# Target mean nearest-neighbour distance for V3Si (Pm-3n): search over biaxial strain in the (111) plane

Goal: a mean nearest-neighbour distance of 2.4203 Å for V3Si (Pm-3n), within 0.0010 Å, by varying the biaxial strain in the (111) plane. All runs use PBE in VASP. Only the settings -3, -2, -1 and 0 % are available for runs.

The first run, at -1 %, gives 2.4143 Å.

So far the value is too low. Given that stretching a crystal usually moves its atoms apart, 0 % is run next and produces 2.4206 Å.

That is close enough to 2.4203 Å, and no further runs are made.